# Search of crystals that contain silicon for a wanted density

A crystal with a density of 3.98 g/cm³, within 0.20 g/cm³, was sought among 11 crystals that contain silicon. The density was calculated for one candidate after another with rSCAN in VASP 6.6.1.

For each candidate, the mean atomic mass, which was known beforehand, is given in the following table.

| candidate | structure | mean atomic mass (u) |
|---|---|---|
| TiSi2GeO8 | P3m1 | 25.39 |
| Si2GeSn | R3m | 61.88 |
| SiO2 | Ima2 | 20.03 |
| SiSn2Pb | R3m | 118.18 |
| Ru4Si3Ge | R3 | 70.15 |
| SiGe | P-3m1 | 50.36 |
| SiGe3 | P3m1 | 61.49 |
| ZrSi3Ge2N8 | C2 | 30.91 |
| Si2GeSnC2 | Cm | 45.26 |
| YSi2 | P6/mmm | 48.36 |
| MoSi2 | P6_222 | 50.71 |

For crystals that contain silicon, a higher mean atomic mass has been found in earlier results to go mostly with a higher density. The choice was guided by this. The first calculation was done for SiGe3 and gave a density of 4.61 g/cm³. To bring the result down, SiGe was taken next, as its mean atomic mass of 50.36 u is lower. It gave 3.90 g/cm³. This crystal is therefore the one that was looked for, and the search was ended there.